The band gap of Al2AsP (P3m1) is to be brought to 0.64 eV, within 0.04 eV, by adjusting the biaxial strain in the (11-20) plane. Each setting is calculated with PBEsol using the unnamed code. Calculations are available only at the following settings: -4.5, -3, -1.5 and 0 %.

The search begins at 0 %, which gives 1.50 eV. The search proceeds to −3 % and obtains 0.92 eV. This follows from the first run, made at the edge of the range, having returned too high a value, which left only one side to explore. On a straight line through the two latest runs, the target falls at about −4.4 %. At −4.5 %, the nearest setting, the value is 0.63 eV. This value is acceptable, being within the tolerance, and the search concludes with three runs in all.

For reference, the runs described above are tabulated here in the order in which they were performed.

```
strain (%)  band gap (eV)
0                    1.50
−3                   0.92
−4.5                 0.63
```